## Search among crystals that contain phosphorus for a given formation energy

The aim is to find which of 9 crystals that contain phosphorus has a formation energy of -0.398 eV/atom, within 0.020 eV/atom. The formation energy is calculated for one candidate at a time with PBEsol in VASP.

The following values of the volume per atom come from earlier calculations on the candidates.

| candidate | structure | volume per atom (Å³) |
|---|---|---|
| Nb3P | I-42m | 16.067 |
| Al4In2As5P | Cm | 24.076 |
| GaIn3As2P2 | P3m1 | 25.423 |
| Al4Bi2SbP | Pmm2 | 27.974 |
| RuP2 | Immm | 14.598 |
| Ga3In3As5P | Cm | 24.983 |
| In4Sb2AsP | Cm | 30.484 |
| Al5BiP4 | I-4 | 22.250 |
| VPO5 | C2/c | 11.356 |

To steer the search, the trend from earlier results for crystals that contain phosphorus is used. Where the volume per atom is larger, the formation energy is mostly higher as well.

For the first candidate, In4Sb2AsP, the formation energy comes out as -0.112 eV/atom. Since the value is above the target, a crystal with a smaller volume per atom is chosen next. This is Al4Bi2SbP (27.974 Å³), which gives -0.051 eV/atom. For Al4Bi2SbP, the result departs from the rule of thumb and moves away from the target. Factors besides volume per atom play a role here. The search proceeds. To bring the value down, Ga3In3As5P is calculated next, with a smaller volume per atom of 24.983 Å³. It yields -0.223 eV/atom. On a linear estimate, the target corresponds to a volume per atom of about 21.940 Å³. Among the candidates not yet tried, Al5BiP4 is closest with 22.250 Å³. Its result is -0.399 eV/atom. With this result the target of -0.398 eV/atom is met, and the search stops after four runs.